The task is to find, among 9 crystals of space group Pm that contain nitrogen, one with a Young's modulus of 411 GPa ± 10 GPa. Candidates are calculated one by one with PET-OMat-S in UPET. The table below gives the volume per atom of each candidate, taken from earlier calculations.

| candidate | volume per atom (Å³) |
|---|---|
| Ga4SbAs2N | 21.6 |
| Hf4Nb2C3N3 | 11.8 |
| Ti3CrCN3 | 9.4 |
| YAlGa2N4 | 13.0 |
| GaIn3SbN3 | 18.3 |
| ScGa2InN4 | 13.5 |
| Zr2Hf2Nb2C3N3 | 11.9 |
| YMgGaSnN4 | 14.6 |
| Ga3InAs2N2 | 18.2 |

In crystals of space group Pm that contain nitrogen, volume per atom and Young's modulus mostly move in opposite directions, according to earlier results. So a larger volume per atom points to a lower Young's modulus. This guides the choice.

First comes YMgGaSnN4, with a Young's modulus of 129 GPa.

That is too low. The next candidate has a smaller volume per atom. It is Ti3CrCN3, at 9.4 Å³, and it gives 416 GPa.

This is the crystal sought. The search took two runs.